For ZrTiPtS6 (single layer), the goal is an effective electron mass of 1.21 mₑ, with a tolerance of 0.01 mₑ. The setting to vary is the biaxial strain in its plane, and each run is an RPBE calculation in GPAW. Before these calculations, the crystal structures were relaxed with r2SCAN. The available runs cover 0, +0.75, +1.5 and +3 % and nothing in between.

At +3 %, the first calculation yields 1.17 mₑ.

The search began at one boundary of the settings, where the value proved too low. Moving to the only side left, it tries +1.5 % and finds 1.24 mₑ. No setting reaches the target of 1.21 mₑ. It lies between the results for the neighbouring settings +1.5 % and +3 %, but neither is within the tolerance. The closer of the two is +1.5 %, with 1.24 mₑ, and a straight line between the two results meets the target at about +2.14 %.